### Minimum direct gap of CuPN2 (I-42d) as a function of strain along [001] under uniaxial stress

We sought the strain along [001] under uniaxial stress at which the minimum direct gap of CuPN2 (I-42d) reaches 2.063 eV within 0.007 eV, using LDA calculations in CP2K 2026.2. Calculations are available only at the following settings: -3.6, -2.4, -1.2 and 0 %.

We began at 0 %, which yields 2.136 eV.

Since the initial calculation was performed at the extreme setting and already exceeded the target, the search could continue in one direction only. The setting -2.4 % was examined next and yielded 2.079 eV.

Drawing a straight line through the two most recent runs gives an estimate of about -3.1 %. The nearest setting available is -3.6 %, which yields 2.046 eV.

Between the neighbouring settings -3.6 % and -2.4 %, the computed values enclose the target of 2.063 eV, yet both lie outside the tolerance. The best available result is therefore that of -2.4 %, 2.079 eV. On linear interpolation, the target would be reached at approximately -3.0 %.